# Locating a target transverse speed of sound among crystals of space group P-43m that contain tellurium

The question here is which of 9 crystals of space group P-43m that contain tellurium has a transverse speed of sound of 1.4 km/s, within 0.1 km/s. The transverse speed of sound is calculated with r2SCAN in VASP 6.6.1, one candidate at a time. The following table gives the volume per atom of the candidates, as found in earlier calculations.

| candidate | volume per atom (Å³) |
|---|---|
| Mg3HgTe4 | 34.1 |
| Hg3PbTe4 | 38.7 |
| MgHg3Te4 | 35.1 |
| Cd3PbTe4 | 38.4 |
| CdHg3Te4 | 35.5 |
| Mg3CdTe4 | 34.1 |
| Mg4Te3Se | 31.7 |
| MgBe3Te4 | 25.4 |
| Mg4TeSe3 | 27.9 |

Earlier results for crystals of space group P-43m that contain tellurium show that those with a larger volume per atom mostly have a lower transverse speed of sound. This guides the choice of the next candidate.

We begin with Mg4TeSe3, which gives 2.2 km/s.

This is too high, so we turn to a crystal with a larger volume per atom: Mg3CdTe4, with 34.1 Å³. It gives 1.8 km/s.

The result is too high. Following the rule of thumb, we pick Cd3PbTe4, which has a larger volume per atom of 38.4 Å³, and obtain 0.8 km/s.

From a linear estimate based on the last two candidates, a volume per atom of about 35.8 Å³ should meet the target. The nearest remaining crystal is CdHg3Te4, with 35.5 Å³, and its result is 1.4 km/s.

It matches the target of 1.4 km/s, and the search stops with this crystal.